# Matching a given longitudinal speed of sound among crystals that contain tin

Among 10 crystals that contain tin, the one with a longitudinal speed of sound of 6.38 km/s, within 0.10 km/s, is sought. Candidates are calculated one after another with LDA, using VASP.

Known values of the mean atomic mass for all candidates are given in the table.

\begin{tabular}{lrr}
\hline
candidate & structure & mean atomic mass (u) \\
\hline
Cs2SnPbI6 & Pmc2\_1 & 135.31 \\
Ag3Sn & Cu3Au type & 110.58 \\
BaSn2PbO6 & P4/mmm & 67.79 \\
Mg2Sn & antifluorite & 55.77 \\
SrTi2SnO6 & Fm-3m & 39.81 \\
BaSnO3 & cubic perovskite & 60.81 \\
Ba3SnO & Pm-3m & 109.34 \\
Hf2GeSnO8 & Immm & 56.36 \\
K2SnBiAsS6 & P3 & 61.20 \\
NiAg5Sn2 & Pmm2 & 104.43 \\
\hline
\end{tabular}

Earlier results for crystals that contain tin show that a higher mean atomic mass mostly goes with a lower longitudinal speed of sound. This tendency guided the choice of candidates.

The first candidate is BaSn2PbO6, with a calculated longitudinal speed of sound of 5.98 km/s. To raise the result, a candidate with a lower mean atomic mass is selected: BaSnO3 (60.81 u), giving 6.40 km/s. Its value lies within the tolerance, and it is thus the crystal sought.